## Setting the mean nearest-neighbour distance of ZrHf2Ti2N5 (Imm2) by biaxial strain in the (100) plane

This memo tracks a search on ZrHf2Ti2N5 (Imm2). The biaxial strain in the (100) plane is varied until the mean nearest-neighbour distance is 2.1935 Å within 0.0010 Å. All runs use r2SCAN in VASP. Results can be obtained only for -1.6, -0.8, 0, +0.8 and +1.6 %.

Run 1 at -1.6 % gives 2.1828 Å. It is known that stretching a crystal usually moves its atoms apart. The value is too low, so -0.8 % is the next setting. It gives 2.1929 Å. The target was 2.1935 Å. This result is within the tolerance, so the search stops.